Screening point defects in crystals that contain bismuth for a given change in volume per atom

This section searches 8 point defects in crystals that contain bismuth for a change in volume per atom of −1.1 % within 0.1 %, calculating one candidate after another with PBE+D3(BJ) in VASP. Earlier calculations give the following values of distance to the site's neighbours for the candidates.

```
candidate,crystal structure,defect,mean distance to neighbours (Å)
YBiTe3,R3m,"4.76% I, +0.8% biaxial strain in the (0001) plane",3.37
TaBiS4,P-6m2,"Ge-doped, cell of 24 atoms",2.45
Bi3Te2Se,P3m1,"Br-doped, cell of 36 atoms",3.10
Sc2BiSbTe2Se4,P1,"P-doped, cell of 30 atoms",2.64
BiSb3Te4Se2,P1,"Br-doped, cell of 30 atoms",3.07
BiSe,P-3m1,5.56% Sb,2.92
LaCuBi2Se5,P3m1,"Sb-doped, cell of 36 atoms",3.00
In2BiSb,P4mm,"Te-doped, cell of 32 atoms",3.03
```

The choice is guided by earlier results for point defects in crystals that contain bismuth, in which a larger distance to the site's neighbours was mostly accompanied by a larger change in volume per atom.

1. Ge-doped TaBiS4 is calculated first. Its change in volume per atom is −2.4 %.
2. Since the value lies below the target, P-doped Sc2BiSbTe2Se4 is chosen for its larger distance to the site's neighbours of 2.64 Å. It yields −2.2 %.
3. Too low. Next: BiSe with 5.56% Sb, with a larger distance to the site's neighbours (2.92 Å). Result: −0.2 %.

The search ends without a result. From the results so far and the rule that guided the search, the wanted crystal should have a distance to the site's neighbours between 2.64 Å and 2.92 Å. No untried candidate lies in this range. The closest result is that of BiSe with 5.56% Sb, −0.2 %.